Among 12 crystals of space group C2/c, we look for a minimum direct gap of 1.29 eV, with a tolerance of 0.10 eV. The minimum direct gap is calculated with PBEsol in VASP, one crystal after another. The mean nearest-neighbour distance of each candidate is known from previous calculations and is given in the table.

```
candidate  mean nearest-neighbour distance (Å)
K2CO3                                    1.773
LiNbO3                                   1.941
KSbS2                                    2.627
CeHfO4                                   2.075
MgSe2O5                                  1.757
Pb2TeSe5                                 2.713
K2Bi4S7                                  2.654
MgTiO3                                   1.853
Ca2TeO5                                  2.030
LaTaO4                                   1.989
NaSbO2                                   2.072
InCuSi2O6                                1.687
```

Earlier results for crystals of space group C2/c show that those with a larger mean nearest-neighbour distance mostly have a smaller minimum direct gap. This guides the choice of candidates.

The search begins with Ca2TeO5. Its calculated minimum direct gap is 2.71 eV.

The result is above the target. Next is K2Bi4S7, with a larger mean nearest-neighbour distance of 2.654 Å, which gives 1.32 eV.

The search ends here, since this crystal is the one sought.